Among 16 crystals that contain copper, the aim was a Fermi velocity of 2.6 ×10⁵ m/s to within 0.5 ×10⁵ m/s. Each candidate was calculated in turn with LAK in VASP 6.6.1. Structural relaxation had been done separately, with r2SCAN. Below is the mean atomic mass of each candidate, which was known before the search.

<table>
<tr><th>candidate</th><th>structure</th><th>mean atomic mass (u)</th></tr>
<tr><td>ZnCu</td><td>CsCl type</td><td>64.46</td></tr>
<tr><td>Ni2CuSn</td><td>F-43m</td><td>74.91</td></tr>
<tr><td>ZrCu</td><td>CsCl type</td><td>77.39</td></tr>
<tr><td>CuSn</td><td>NiAs type</td><td>91.13</td></tr>
<tr><td>CuPdO2</td><td>R-3m</td><td>50.49</td></tr>
<tr><td>CuAgSnBi</td><td>P3m1</td><td>124.78</td></tr>
<tr><td>Nb2AlCu</td><td>Pmmm</td><td>69.09</td></tr>
<tr><td>InCuAgAu</td><td>F-43m</td><td>120.80</td></tr>
<tr><td>Cu2SnSb</td><td>Cmmm</td><td>91.89</td></tr>
<tr><td>ZnCuSe2</td><td>R3m</td><td>71.72</td></tr>
<tr><td>CuF</td><td>I4/mmm</td><td>41.27</td></tr>
<tr><td>CuAuO2</td><td>R-3m</td><td>73.13</td></tr>
<tr><td>CuAu</td><td>P4/mmm</td><td>130.26</td></tr>
<tr><td>InCuGe</td><td>half-Heusler</td><td>83.67</td></tr>
<tr><td>InCuAgIr</td><td>Pmmm</td><td>119.61</td></tr>
<tr><td>InCu2Sn</td><td>Cmmm</td><td>90.16</td></tr>
</table>

For crystals that contain copper, a higher mean atomic mass had mostly come with a higher Fermi velocity in earlier results, so the search followed that trend.

1. The search began with CuSn, at 11.8 ×10⁵ m/s.
2. The value exceeded the target, so we moved to a lower mean atomic mass and took CuF (41.27 u), which gave 2.0 ×10⁵ m/s.
3. From a straight line through the two latest results, the target lay near a mean atomic mass of 44.32 u. We took CuPdO2, at 50.49 u, and obtained 2.9 ×10⁵ m/s.

With this result the crystal was identified, and the search was complete.